This section searches 13 crystals that contain gallium for a minimum direct gap of 2.861 eV, with a tolerance of 0.090 eV. Each candidate is calculated in turn with PBEsol using VASP.

The mean nearest-neighbour distance of the candidates, as obtained in earlier calculations, is summarised in the following table.

| candidate | mean nearest-neighbour distance (Å) |
|---|---|
| YScGaN3 (Cmmm) | 2.1633 |
| Al5GaAs2P4 (Cm) | 2.3807 |
| GaB4N5 (R3m) | 1.5695 |
| YGa5N6 (Cm) | 1.9619 |
| GaInBN3 (Cm) | 1.7410 |
| Mg2GaCuSe4 (I-42m) | 2.4572 |
| Sc4AlGaN6 (C2/m) | 2.1361 |
| MgZn2GaInO6 (Pm) | 1.9664 |
| YAl2GaN4 (Pmm2) | 2.0445 |
| AlGaIn2As4 (P-42m) | 2.5120 |
| Sc2Al2GaN5 (R3m) | 1.9448 |
| SrCaGa2H2F8 (I4/mmm) | 1.9263 |
| CaGaSnH (P3m1) | 2.1416 |

Within crystals that contain gallium, earlier results link a larger mean nearest-neighbour distance to a smaller value of minimum direct gap in most cases. The candidates are chosen accordingly.

The calculation for SrCaGa2H2F8, taken first, yields 4.526 eV.

The result lies above the target. The search therefore moves to YScGaN3, whose mean nearest-neighbour distance is larger at 2.1633 Å, and obtains 0.497 eV.

A straight line through the last two results places the target at a mean nearest-neighbour distance of about 2.0242 Å. Of the remaining candidates, YAl2GaN4 comes closest with 2.0445 Å, and it gives 0.750 eV.

The result lies below the target. The search therefore moves to Sc2Al2GaN5, whose mean nearest-neighbour distance is smaller at 1.9448 Å, and obtains 2.843 eV.

With this result the search for a crystal matching 2.861 eV is complete.